### The share of P replaced by As at which SiP (single layer) reaches a target ionisation energy

For SiP (single layer), we search for the share of P replaced by As that gives an ionisation energy of 5.35 eV within 0.02 eV. The calculations use PBEsol in VASP. Calculations are possible at 0, 33.3, 66.7 and 100 % and at no intermediate or further settings.

We start at 0 % and obtain 5.73 eV. A first result above the target at the outermost setting leaves only one direction open. The search therefore turns to 66.7 % and finds 5.38 eV. Continuing in the same direction, we calculate at 100 % and get 5.34 eV. This lies within the tolerance of the target, so the search ends. Between the runs, the value of exactly 5.35 eV corresponds to about 91.7 %.